Which of 11 crystals of 5 elements has a band gap of 1.47 eV, within 0.10 eV? To find out, I calculated the band gap of the candidates one at a time with PBE+D3(BJ) in SIESTA 5.4.2. From earlier calculations, the volume per atom of every candidate is already known. The values are as follows.

| candidate | structure | volume per atom (Å³) |
|---|---|---|
| Zn6AlGa2BN8 | P1 | 13.19 |
| KCaCO3F | P-6m2 | 14.36 |
| Mg4Cd2Te3Se2S | Cm | 29.95 |
| Mg2Zn3SnSe3S3 | P31m | 23.72 |
| Zn3Hg3Te2Se3S | P31m | 27.53 |
| K3Ba2NaSn2O8 | P1 | 17.07 |
| Mg2ZnHgTe3Se | Pm | 30.29 |
| HgH4C4N2Cl2 | C2/m | 13.30 |
| MgZnCd2S2O2 | Amm2 | 19.22 |
| MgZnCdHgTe4 | I-4 | 33.02 |
| MgZnSiGeO6 | R3 | 9.58 |

To choose the next candidate, I relied on earlier results for crystals of 5 elements: those with a larger volume per atom mostly show a smaller band gap.

1. Starting with Zn3Hg3Te2Se3S, I obtained a band gap of 0.17 eV.
2. That is too low, so I took a crystal with a smaller volume per atom next: MgZnCd2S2O2, with a volume per atom of 19.22 Å³. It gave 1.27 eV.
3. From a linear estimate through the last two results, a volume per atom of about 17.71 Å³ would be needed. The nearest candidate left was K3Ba2NaSn2O8, at 17.07 Å³, giving 1.46 eV.

This crystal is therefore the one sought, found after three runs.